# Picking a crystal with a set mean nearest-neighbour distance from crystals of space group P4/mmm

Among 13 crystals of space group P4/mmm, which one reaches a mean nearest-neighbour distance of 2.75 Å, within 0.03 Å? Candidates are calculated one by one with PBEsol in the unnamed plane-wave code.

The mean atomic mass is already known for every candidate, as listed below.

| candidate | mean atomic mass (u) |
|---|---|
| CoNiPt6 | 161.0 |
| CdPbO2 | 87.9 |
| IrRuSi4 | 67.6 |
| TiMo7 | 89.9 |
| VAu3 | 160.5 |
| Ti4NiCu5 | 56.8 |
| CaTi2PbO6 | 43.9 |
| VAg3 | 93.6 |
| K2ICl | 60.1 |
| Ta2CoRu | 130.5 |
| ZrSF2 | 40.3 |
| AgMo | 101.9 |
| BaSrTi2O6 | 41.7 |

Among crystals of space group P4/mmm, a higher mean atomic mass mostly goes with a larger mean nearest-neighbour distance, at least in earlier results. That is a useful guide here.

The first candidate is CaTi2PbO6, and its mean nearest-neighbour distance comes out as 2.09 Å. The value falls short, so the choice falls on Ta2CoRu, which has a higher mean atomic mass of 130.5 u. It gives 2.66 Å. With the last result too low, VAu3 follows (mean atomic mass 160.5 u, which is higher), and it gives 2.76 Å. It falls within the tolerance, so the crystal has been found.